We search 11 crystals that contain boron for a minimum direct gap of 0.946 eV, within 0.100 eV, calculating one candidate at a time with r2SCAN in VASP 6.6.1.

Earlier calculations provide the formation energy for each of the candidates, which we collect in the table below.

\begin{tabular}{lrr}
\hline
candidate & structure & formation energy (eV/atom) \\
\hline
BP & wurtzite & -0.4804 \\
TlCu2BSe4 & I-4 & -0.2126 \\
In4BP5 & Cm & -0.2110 \\
Sc3InB2N6 & C2 & -0.9041 \\
YScB4N6 & Cm & -1.3283 \\
YScB2N4 & Cm & -1.0791 \\
LiBO2 & I-42d & -2.6082 \\
Al2InBP4 & P3m1 & -0.3031 \\
K3Ta2NbB2O12 & Amm2 & -2.8605 \\
B2TeC & I-42d & 0.4557 \\
InB3P4 & P-4m2 & -0.1793 \\
\hline
\end{tabular}

Among crystals that contain boron, a higher formation energy has mostly gone together with a smaller minimum direct gap in earlier results. This trend, which we apply only within crystals that contain boron, guides our choice.

The first candidate is LiBO2, whose minimum direct gap comes out at 8.204 eV.

That is too high, so the next candidate should have a higher formation energy: B2TeC, with 0.4557 eV/atom, which gives 0.547 eV.

The value is too low. A lower formation energy should help, so we take In4BP5, whose formation energy is -0.2110 eV/atom, and obtain 0.851 eV.

This crystal satisfies the target of 0.946 eV, which ends the search.